### Biaxial strain in the (0001) plane needed for the target in-plane stress of Na3Sb (P6_3/mmc)

Using r2SCAN in the unnamed plane-wave code, we search for the biaxial strain in the (0001) plane at which the in-plane stress of Na3Sb (P6_3/mmc) equals -0.5 GPa within 0.1 GPa. Runs are possible only at -1.5, -0.75, +0.75 and +1.5 %.

We start at +0.75 % and obtain 0.4 GPa. It is known that more stretching needs more tensile stress. With the value too high, the next setting is -0.75 %, and it gives -0.5 GPa. The result meets the target of -0.5 GPa within tolerance, and the search is complete.